In this exercise, the pressure is varied until the basal-plane product of resistivity and mean free path of Sc (hcp) lies within 0.04 ×10⁻¹⁶ Ω m² of 13.26 ×10⁻¹⁶ Ω m². The basal-plane product of resistivity and mean free path is calculated with PBE in Quantum ESPRESSO. Keep in mind that calculations are possible at 0, 1.5, 3 and 4.5 GPa only.

We start at 0 GPa and obtain 14.13 ×10⁻¹⁶ Ω m². Since the starting setting was an extreme one and its result came out too high, the search can only move in one direction. Trying 3 GPa gives 13.54 ×10⁻¹⁶ Ω m².

Next, a linear estimate from the last two runs gives about 4.4 GPa, so the run is made at 4.5 GPa. It gives 13.27 ×10⁻¹⁶ Ω m². That is close enough to 13.26 ×10⁻¹⁶ Ω m² to lie within the tolerance, so the search stops after three runs.

To summarise, the next table shows all of these runs in the order they were performed.

\begin{tabular}{lr}
\hline
pressure (GPa) & basal-plane product of resistivity and mean free path (×10⁻¹⁶ Ω m²) \\
\hline
0 & 14.13 \\
3 & 13.54 \\
4.5 & 13.27 \\
\hline
\end{tabular}